### Choosing the share of C replaced by B for a target mean nearest-neighbour distance in NbV2C3 (P-3m1)

Our goal here: a mean nearest-neighbour distance of 2.117 Å for NbV2C3 (P-3m1), within 0.003 Å, by choosing the right share of C replaced by B. All runs are done with r2SCAN in the unnamed plane-wave code. Calculations are limited to this set: 0, 33.3, 66.7 and 100 %.

Starting at 33.3 %, we obtain 2.129 Å. Since the value is too high and one run gives no direction, we try 100 % next, which gives 2.176 Å.

That step went in the wrong direction. Going to the other side, at 0 %, we get 2.119 Å. That is close enough to 2.117 Å, and the search ends after three runs.